This study identifies, by calculation, the biaxial strain in the (0001) plane required for the volume per atom of GaAsO4 (P3_121) to equal 15.029 Å³ within 0.040 Å³. All runs use SevenNet-l3i5 as implemented in SevenNet. The search is restricted to the discrete settings -2, -1, 0, +1 and +2 %.

A first run is performed at 0 % and gives 14.623 Å³. The present value is too low. Because stretching a crystal usually gives it more volume, the appropriate next setting is +2 %, and this yields 15.040 Å³. Agreement with 15.029 Å³ is thus achieved within the tolerance, concluding the search after two runs.